## Locating a specified density among crystals that contain silver

Candidates: 12 crystals that contain silver. The density of each is calculated in turn with PET-MAD-S 1.6 in UPET until one reaches 8.01 g/cm³ within 0.30 g/cm³. The mean atomic mass of each candidate is already known and is listed below.

```
candidate             mean atomic mass (u)
Li2CuAgF4 (P-3m1)                    32.66
Ag3TeC3S2N3 (Cm)                     49.45
YScAg2S4 (Cmm2)                      59.73
AlAg2Pd (F-43m)                      87.29
Ag2PdSn (Heusler)                   110.22
Na2CuAgI4 (P-42m)                    90.62
In4CuAg (I422)                      105.12
In2Ag9Au (Cmmm)                     116.45
Cu2AgSn3 (R-3c)                      98.52
LiAgH3 (R3c)                         23.57
Zn4In2CuAgSe8 (Amm2)                 80.90
AgAuPb3 (C2)                        185.29
```

The choice of candidate follows a trend seen in earlier results for crystals that contain silver. There, a higher mean atomic mass mostly comes with a higher density.

The search starts with AgAuPb3, which gives 11.55 g/cm³. Since the value exceeds the target, In2Ag9Au is chosen next for its lower mean atomic mass of 116.45 u. Result: 10.70 g/cm³. To bring the value down, a crystal with a lower mean atomic mass is taken: Zn4In2CuAgSe8, at 80.90 u. Its result is 5.50 g/cm³. From a straight line through the two latest results, the target corresponds to a mean atomic mass of about 98.06 u. The next candidate is Cu2AgSn3, at 98.52 u, with a result of 8.11 g/cm³. This is the crystal sought, and the search ends.